The in-plane stress of ZrW3Se4S4 (P-6m2) as a function of biaxial strain in the (0001) plane

Using PBE+D3(BJ) in VASP, we search for the biaxial strain in the (0001) plane that gives ZrW3Se4S4 (P-6m2) an in-plane stress of 4.745 GPa, within 0.500 GPa. Calculations were possible only at -2.4, -1.2, +1.2 and +2.4 %.

The search begins at +1.2 %, with a result of 2.263 GPa. The value so far is too low. Since more stretching needs more tensile stress, the next setting should lie on the side that corrects this, so we try +2.4 %, which gives 4.423 GPa. With this result inside the tolerance, we can stop the search.